Search among 15 crystals of space group R3m that contain oxygen for a minimum direct gap of 2.7 eV, within 0.1 eV. Each candidate is calculated separately with PBEsol, using VASP.

From earlier calculations, the mean nearest-neighbour distance of every candidate is known. The values are:

```
candidate	mean nearest-neighbour distance (Å)
LiHO	1.302
Na2ZrAlBO6	1.775
AgNO3	1.529
InAsO3	1.875
KNaNb2O6	2.050
YZnGaO4	1.983
LiSbSeO	2.470
ScInO3	2.081
Si3SnO8	1.634
Zn3Ga2O6	1.953
Mg3GaInO6	1.973
ZrTiGe2O6	1.943
MgCdGe2O4	2.034
ZrHf2Ge2O10	2.068
InGe3H3O6	1.418
```

In earlier results for crystals of space group R3m that contain oxygen, the mean nearest-neighbour distance and the minimum direct gap mostly move in opposite directions: a larger mean nearest-neighbour distance, a smaller minimum direct gap. This trend guides the search among the candidates.

We start with Si3SnO8. The result is 3.2 eV. The value is above the target. The next candidate, Na2ZrAlBO6, has a larger mean nearest-neighbour distance of 1.775 Å and yields 3.1 eV. A line through the last two points meets the target at a mean nearest-neighbour distance of about 2.339 Å. LiSbSeO, with 2.470 Å, lies closest and yields 1.9 eV. From the last two results, a straight line places the target near a mean nearest-neighbour distance of 2.007 Å. Nearest among those left: YZnGaO4 (1.983 Å). Result: 2.5 eV. Fitting a straight line to the last two results gives a mean nearest-neighbour distance of roughly 1.821 Å. Of those left, InAsO3 (1.875 Å) is nearest, and its value is 3.1 eV. A straight line through the last two results puts the target at a mean nearest-neighbour distance of about 1.947 Å. Of the remaining candidates, ZrTiGe2O6 comes nearest (1.943 Å). It gives 2.6 eV. The result is within the tolerance, so this is the crystal that was looked for.